Screening crystals that contain tin for a target formation energy

The aim here is to find which of 10 crystals that contain tin has a formation energy of −0.358 eV/atom within 0.010 eV/atom, calculating the formation energy with N12 in VASP 6.6.1 for one candidate at a time.

The candidates are listed below together with their mean atomic mass, known in advance.

| candidate | mean atomic mass (u) |
|---|---|
| Ag2HgSnTe3S (Cc) | 118.74 |
| CdAg2SnTe3S (Cc) | 107.71 |
| ZnSnSb2 (I-42d) | 106.90 |
| TiZn2SnO6 (R3) | 39.33 |
| ZnSnSbP (Cc) | 84.21 |
| Ni3AuSn2 (P6/mmm) | 101.74 |
| ZnSnP2 (I-42d) | 61.51 |
| CdSnPbS3 (P3m1) | 89.08 |
| Ni3Sn2Sb (P6/mmm) | 89.21 |
| InNi3Sn2 (P6/mmm) | 88.05 |

For crystals that contain tin, previous results indicate that the formation energy is mostly higher when the mean atomic mass is higher, and the search made use of this.

For CdSnPbS3, the first candidate, the calculated formation energy is −0.384 eV/atom. Since the result lies below the target, the next candidate has a higher mean atomic mass. It is Ni3Sn2Sb, at 89.21 u, and it gives −0.356 eV/atom. This is the crystal the search was looking for, so no further candidates were examined.